# Target Fermi velocity for AlCuAgPt (Pmmm): search over biaxial strain in the (001) plane

For AlCuAgPt (Pmmm), we look for the biaxial strain in the (001) plane at which the Fermi velocity equals 6.68 ×10⁵ m/s to within 0.02 ×10⁵ m/s. Each run uses PBEsol in GPAW. We can run the calculation at -1, 0, +1 and +2 %, but not at any other setting.

At -1 %, the first result is 7.10 ×10⁵ m/s. Run one was made at the edge of the available settings. Its value was too high, which leaves settings on one side only. Setting +1 % comes next and gives 6.79 ×10⁵ m/s. A straight line through the last two runs reaches the target at about +1.7 %. The nearest available setting is +2 %, which gives 6.68 ×10⁵ m/s. That meets the target of 6.68 ×10⁵ m/s within the tolerance. The search ends after three runs.